The task is to identify which of 14 crystals that contain fluorine has a band gap of 10.984 eV, within 0.400 eV. The band gap is calculated for one candidate at a time with G0W0@PBE in VASP. Structural relaxation was carried out in advance with LDA, not with the method used for the values reported here. For all candidates, the mean atomic mass is available in advance, as given in the following table.

| candidate | structure | mean atomic mass (u) |
|---|---|---|
| CaClF | P4/nmm | 32 |
| KF | rock salt | 29 |
| Cs2TlBiF6 | Fm-3m | 79 |
| RbF | rock salt | 52 |
| LiF | rock salt | 13 |
| K2SiF6 | Fm-3m | 24 |
| CsGaF4 | I-4m2 | 46 |
| CaF2 | fluorite | 26 |
| NaTlF4 | R-3m | 51 |
| BaCdSbF | P4/nmm | 98 |
| NaF | rock salt | 21 |
| NaBrF | I4/mmm | 41 |
| TiOF2 | P4/mmm | 25 |
| NaYF4 | R-3m | 31 |

Previous results for crystals that contain fluorine suggest that a higher mean atomic mass is mostly accompanied by a smaller band gap. The next candidate is chosen on this basis.

1. A first calculation, for RbF, gives 9.258 eV.
2. With the result too low, a candidate with a lower mean atomic mass is selected, namely NaBrF at 41 u. It yields 3.419 eV.
3. The value for NaBrF departs from the target in the direction opposite to that expected. Factors other than the mean atomic mass are therefore involved. The search is continued. To raise the result, the next crystal has a lower mean atomic mass: LiF, at 13 u. Its calculation gives 14.293 eV.
4. A linear estimate from the last two results places the target near a mean atomic mass of 22 u. The closest remaining candidate is NaF, at 21 u. Its result is 11.096 eV.

This is the crystal in question, and no further candidates are examined.